This search looked for the strain along [010] under uniaxial stress at which AlGa5P6 (Cm) had a mean nearest-neighbour distance of 2.347 Å, within 0.001 Å. All runs used PET-MAD-S 1.6 in UPET 0.3.1. Runs could be carried out only at -3, -2, -1 and 0 %.

We started at 0 %, which gave 2.360 Å.

So far the value had been too high. It is established that stretching a crystal usually moves its atoms apart, so -1 % was chosen for the next run, and it gave 2.354 Å.

Drawing a straight line through the last two results gave about -2.2 % for the target. The run at -2 %, the nearest possible setting, gave 2.347 Å.

This met the requirement, and no further runs were made.

Below, the runs are listed in the order they were made.

```
strain (%),mean nearest-neighbour distance (Å)
0,2.360
-1,2.354
-2,2.347
```